Calculations with PBEsol in the unnamed code are used to determine the share of Ga replaced by Al at which the lattice parameter a of Ga4Sb3P (P-43m) comes to 5.970 Å, within a tolerance of 0.002 Å. Runs can be made at 0, 25, 50, 75 and 100 %, but not at values in between or beyond these.

We begin at 25 %, where the calculation yields 5.952 Å. The value so far lies below the target. Since one run cannot show the direction to go, we try 0 % next and obtain 5.942 Å. The linear estimate based on the two most recent runs is about 70 %. Since 75 % is the nearest setting available, we calculate there and find 5.971 Å. This meets the target of 5.970 Å within the tolerance, and so the search is finished.